Suppose we need a crystal with an effective electron mass of 0.35 mₑ, within 0.02 mₑ, from a set of 13 crystals of three elements. Calculations with PBE in Quantum ESPRESSO are done for one candidate after another. For each candidate the minimum direct gap is already known from earlier calculations. These values are collected below.

| candidate | structure | minimum direct gap (eV) |
|---|---|---|
| MgZn3Te4 | Cm | 1.17 |
| CsRbF2 | P4/mmm | 5.21 |
| LaHO | Fddd | 2.37 |
| Sc3InN4 | C2/m | 1.45 |
| Li2ZrO3 | C2/c | 3.92 |
| TiSn3O8 | Immm | 1.72 |
| Mg4HfN4 | P-43m | 2.63 |
| B3PN2 | I-4m2 | 1.66 |
| InBN2 | Cm | 0.78 |
| HfPtSi | half-Heusler | 2.15 |
| NaYSe2 | R-3m | 2.78 |
| Cs6I4O | R-3c | 1.89 |
| Li3AsO4 | Pmn2_1 | 4.38 |

Earlier results for crystals of three elements show that those with a larger minimum direct gap mostly have a larger effective electron mass. This guides the choice of the next candidate.

The search opens with Li3AsO4, whose effective electron mass is 0.61 mₑ. This is too high, so we turn to a crystal with a smaller minimum direct gap: NaYSe2, with 2.78 eV. It gives 0.53 mₑ. The result is too high. Following the rule of thumb, we pick Cs6I4O, which has a smaller minimum direct gap of 1.89 eV, and obtain 0.36 mₑ. This crystal is the one we were looking for, found after three runs.